The ionisation energy of 8 films that contain arsenic is calculated one candidate after another with PBEsol in GPAW, until one is within 0.03 eV of 4.88 eV. The following table gives the mean nearest-neighbour distance of every candidate. These values come from earlier calculations.

| candidate | crystal structure | film | mean nearest-neighbour distance (Å) |
|---|---|---|---|
| Al2In3As5(100) | Imm2 | 8.4 Å | 2.514 |
| Al3SbAs2(100) | Imm2 | 8.3 Å | 2.479 |
| Ga3SbAs2(11-20) | P3m1 | 8.3 Å | 2.484 |
| BAs(110) | zinc blende | 10.1 Å | 2.037 |
| In3As2P(110) | C222_1 | 17.1 Å | 2.586 |
| Ge15As2N18(0001) | – | 8 Å, As at the surface | 1.847 |
| ZnSiAs2(110) | I-42d | 4.0 Å | 2.316 |
| AlInAsP(11-20) | P3m1 | 4.1 Å | 2.387 |

The choice was guided by earlier results for films that contain arsenic, in which a larger mean nearest-neighbour distance mostly comes with a lower ionisation energy.

1. Starting with ZnSiAs2(110), the calculated ionisation energy is 5.53 eV.
2. Because the result is too high, In3As2P(110) is calculated next, as its mean nearest-neighbour distance of 2.586 Å is larger. It gives 4.89 eV.

The search ends here, as this crystal fits the target. In total, two runs were made.